This workflow searches 8 elemental crystals for a maximum atomic spin moment of 0.7 μB, accepting results within 0.1 μB. Each candidate is calculated in turn with PBEsol in FLEUR.

The density of states near the Fermi level of each candidate is known from earlier calculations and is listed below.

| candidate | structure | DOS within 0.2 eV of the Fermi level (states/eV per atom) |
|---|---|---|
| Co | hcp | 0.8 |
| Nd | hcp | 5.8 |
| Pr | hcp | 6.0 |
| Mn | bcc | 2.0 |
| Co | Fd-3m | 1.2 |
| Tb | hcp | 6.4 |
| Fe | fcc | 1.6 |
| Co | P6_3/mmc | 0.9 |

Earlier results for elemental crystals show that those with a higher density of states near the Fermi level mostly have a larger maximum atomic spin moment, and this guides the choice of the next candidate.

First, Pr is calculated, giving 1.8 μB. Since the value is too high, Nd is tried next because of its lower density of states near the Fermi level of 5.8 states/eV per atom. Its result is 3.6 μB. The rule of thumb fails for Nd, whose result lies further from the target. The density of states near the Fermi level alone does not decide the outcome, and the search carries on. As the value exceeds the target, a crystal with a lower density of states near the Fermi level is chosen next. This is Fe, at 1.6 states/eV per atom, and the result is 0.4 μB. From the last two results, a linear estimate places the target at about 2.0 states/eV per atom in density of states near the Fermi level. Among those left, Mn is nearest, with 2.0 states/eV per atom, and returns 0.7 μB. That matches the target within the tolerance, and the search stops.